### A target band gap among crystals that contain arsenic

The aim is to find, among 11 crystals that contain arsenic, one with a band gap of 0.99 eV, within 0.06 eV. Candidates are calculated one after another with r2SCAN in GPAW. The structures come from an earlier relaxation with PBEsol. For each candidate, the mean atomic mass is already available:

```
candidate,structure,mean atomic mass (u)
AlGa3In2As6,Cm,76.28
In3SbAsP,Cm,95.35
AlGa2As3,Cm,65.20
Ga2AsP,Pmn2_1,61.34
Al2GaSb2As,I-4m2,73.69
In4Sb3As,P-43m,112.44
Ga4AsP3,P-4m2,55.84
B2SbAs,P-4m2,54.58
Si2As3PO14,P1,26.79
GaIn2As2P,Imm2,80.03
AlIn2As2P,P3m1,72.91
```

For crystals that contain arsenic, earlier results show that the band gap is mostly smaller where the mean atomic mass is higher. This helps in choosing which candidate to try.

First comes AlGa3In2As6, with a band gap of 0.73 eV. That is too low, so the next candidate has a lower mean atomic mass: AlIn2As2P, with 72.91 u. It gives 1.02 eV. That settles it: this is the crystal that was looked for.